For Bi4BrNO4 (C2/m), the strain along [010] under uniaxial stress is sought at which the volume per atom equals 17.57 Å³ within 0.02 Å³. The search uses PBEsol as implemented in VASP. The set of permitted settings is limited to -4.5, -3, -1.5 and 0 %, and any run must use one of these.

Run one is made at 0 % and gives 17.88 Å³. It is known that stretching a crystal usually gives it more volume. With the present value too high, the search therefore moves to −1.5 %, which returns 17.79 Å³. Fitting a straight line to the last two results puts the target at roughly −5.2 %. The closest setting that can be used is −4.5 %, and it gives 17.57 Å³. This falls within tolerance, so the search is complete after three runs.